## Finding a crystal with a given effective electron mass among crystals that contain aluminium

Of 13 crystals that contain aluminium, which reaches an effective electron mass of 0.505 mₑ (tolerance 0.020 mₑ)? Each candidate is calculated in turn with PBEsol in VASP.

Known band gap per candidate, taken from previous calculations:

| candidate | band gap (eV) |
|---|---|
| Al4AsP3 (P6_3mc) | 1.62 |
| AlIn4P5 (R3m) | 0.89 |
| HfAl4Si2GeO14 (Cm) | 3.86 |
| Sc2AlInN4 (I4/mmm) | 0.71 |
| Al2SeS2 (Imm2) | 1.07 |
| Zn2AlCuTe4 (Aem2) | 0.91 |
| Na5AlSe2S2 (P2_1) | 2.32 |
| Al5Ga2InSb2As6 (Pm) | 0.55 |
| Y2AlGa2N5 (Cm) | 1.79 |
| Al8Sb6AsP (Amm2) | 0.64 |
| BaAlGaO3F2 (P-62c) | 4.05 |
| YAl4Ga3N8 (Pm) | 2.29 |
| Al2Ga3InP6 (P-4m2) | 1.29 |

For crystals that contain aluminium, band gap and effective electron mass have mostly risen together in earlier results: a larger band gap, a larger effective electron mass. Candidates are picked accordingly.

1. The first candidate, Na5AlSe2S2, gives 0.248 mₑ.
2. A larger band gap should raise the result. Candidate HfAl4Si2GeO14 (3.86 eV) gives 0.491 mₑ.

The target was 0.505 mₑ, and this crystal meets it. Search stopped after two runs.